PBEsol calculations in VASP locate the biaxial strain in the (001) plane that gives Fe3Ni2Pd (C2/m) a density of 9.498 g/cm³, within 0.020 g/cm³. We can run calculations only at -2, -1, 0, +1 and +2 %.

A first calculation at 0 % returns 9.299 g/cm³. The current result is too low, and stretching a crystal usually lowers its density. The search therefore tries −1 % next and obtains 9.398 g/cm³.

A linear estimate from the last two results points to roughly −2.0 %, so the next run goes to −2 %, the closest available setting, and returns 9.489 g/cm³. This is close enough to 9.498 g/cm³ to meet the tolerance, so no further runs follow.